The task is to bring the mean nearest-neighbour distance of WO3 (ReO3 type) to 1.933 Å, within 0.001 Å, by changing the biaxial strain in the (110) plane. Each run is an rVV10 calculation in Quantum ESPRESSO 7.5. We can only run the calculation at -0.75, 0, +0.75 and +1.5 %. No other settings are available.

At 0 %, the first run gives 1.924 Å. With the value too low, and knowing that stretching a crystal usually moves its atoms apart, we choose +1.5 %. This run gives 1.933 Å. This meets the target. The search is over after two runs.